This search looks for the biaxial strain in the (11-20) plane that brings the volume per atom of Ir (hcp) to 13.7 Å³, within 0.1 Å³, using MEAM in LAMMPS. Runs are possible only at -3, -1.5, 0, +1.5 and +3 %.

At 0 % the result is 14.2 Å³. Current result too high, and stretching a crystal usually gives it more volume, so the search moves to -3 %. Result: 13.7 Å³. This is within the tolerance, so the search ends.